Which of 8 crystals of space group R-3m that contain sulfur has a band gap of 0.22 eV, within 0.04 eV? We calculate the band gap one candidate at a time with LDA in FLEUR. Structures used here come from earlier relaxations with r2SCAN+rVV10. The known mean atomic mass of all candidates is listed in the following table.

```
candidate    mean atomic mass (u)
AlS                          29.5
Bi2Te2S                     141.0
Pb4Sb2Te2S5                 114.4
HfS2                         80.9
MoS2                         53.4
BS                           21.4
InS                          73.4
Pb4As2Te2S5                 107.2
```

For crystals of space group R-3m that contain sulfur, earlier results link a higher mean atomic mass to a smaller band gap in most cases. Candidates are picked with this in mind.

We begin with AlS, which gives 1.25 eV. Too high. The next choice is Pb4As2Te2S5, whose mean atomic mass of 107.2 u is higher, and its result is 0.22 eV. This is within the tolerance, so this crystal is the one sought.